Which of 13 crystals of four elements has an elastic constant C11 of 85 GPa, within 10 GPa? We calculate the elastic constant C11 for one candidate at a time with PBEsol in CP2K 2026.2. For each candidate the mean nearest-neighbour distance is already known from previous calculations, as shown below.

| candidate | structure | mean nearest-neighbour distance (Å) |
|---|---|---|
| CsKIBr | P4mm | 3.4201 |
| SnPbSeS | R3m | 2.9620 |
| BaPd2GeP | P4mm | 2.7070 |
| Ba2TaSnO6 | P4/mmm | 2.2138 |
| SrAlSnH | P3m1 | 2.2098 |
| BaTaAsO2 | P4/mmm | 2.3565 |
| Li2SnPbTe4 | I-4 | 2.8138 |
| CdPbTeSe | R3m | 2.9758 |
| Ba2ZrSnO6 | P4/mmm | 2.2665 |
| KLaTi2O6 | P4/mmm | 2.0950 |
| LiMgAuPd | F-43m | 2.7323 |
| LiCdPtSn | F-43m | 2.8458 |
| Ge4SnTe2S3 | R3m | 2.7425 |

For crystals of four elements, earlier results link a larger mean nearest-neighbour distance to a lower elastic constant C11 in most cases. The choice of candidates follows this rule.

Starting with LiCdPtSn, we get 107 GPa. Since the value is above the target, the next choice is SnPbSeS, whose mean nearest-neighbour distance is larger at 2.9620 Å. The result is 96 GPa. A straight line through the last two results puts the target at a mean nearest-neighbour distance of about 3.0782 Å. Of those left, CdPbTeSe comes nearest (2.9758 Å), and it gives 81 GPa. This crystal meets the target of 85 GPa, and the search stops here.